The search looks for the biaxial strain in the (111) plane that brings the volume per atom of SrTe (rock salt) to 36.92 Å³ within 0.07 Å³, using PBEsol calculations in Quantum ESPRESSO. Each run must use one of the following settings: 0, +1.2, +2.4 and +3.6 %.

The first run, at 0 %, gives 36.04 Å³.

With the value too low, the search moves toward +2.4 % because stretching a crystal usually gives it more volume. That run gives 36.94 Å³.

The tolerance is met, which completes the search after two runs.

By interpolation, the setting for exactly 36.92 Å³ is about +2.35 %.